**Tuning the uniaxial stress of Si5Sn3 (Cmm2) by strain along [100] under uniaxial stress**

This page records a search for the strain along [100] under uniaxial stress that brings the uniaxial stress of Si5Sn3 (Cmm2) to 1.9 GPa (tolerance 0.2 GPa), using PBEsol as implemented in GPAW. Only the following settings can be computed: -2, -1, +1 and +2 %.

At +1 %, the initial calculation yields 1.0 GPa. So far the value is too low. It is known that more stretching needs more tensile stress. The search therefore continues with +2 %, and the result is 2.0 GPa. As this lies within the tolerance around the target value, 1.9 GPa, the search stops here after two runs.